# A search over biaxial strain in the (100) plane for a target density of Si6GeC (Cm)

This section searches for the biaxial strain in the (100) plane that brings the density of Si6GeC (Cm) to 2.963 g/cm³, within 0.008 g/cm³. All runs use r2SCAN in VASP. We can only run the calculations at -3.6, -2.4, -1.2 and 0 %.

The first run, at -3.6 %, gives 3.068 g/cm³.

So far the result is too high. We know that stretching a crystal usually lowers its density. This points to -2.4 %, which yields 3.014 g/cm³.

Drawing a straight line through the last two results, we place the target at about -1.3 %. At -1.2 %, the nearest setting we can use, the result is 2.960 g/cm³.

This meets the target of 2.963 g/cm³ within the tolerance, and the search finishes after three runs.